### Setting the share of B replaced by In to match a wanted Debye temperature for BN (zinc blende)

Goal of this workflow: a Debye temperature of 635 K (within 60 K) for BN (zinc blende), reached by adjusting the share of B replaced by In. Each run is a PBEsol calculation in VASP. Only the following settings are available for runs: 0, 25, 50, 75 and 100 %.

Our first setting is 25 %, which gives 886 K.

Too high so far. A second run at 0 % will show which direction to take, and it gives 1902 K.

The step took us in the wrong direction, so the next run is at 75 %, on the opposite side. The result is 489 K.

With the target bracketed by 25 % and 75 %, we pick 50 % from the range between them and obtain 650 K.

This is within the tolerance of the target, so the search stops here.

For reference, here are all of the runs from this section in the order they were made.

| share replaced (%) | elastic Debye temperature (K) |
|---|---|
| 25 | 886 |
| 0 | 1902 |
| 75 | 489 |
| 50 | 650 |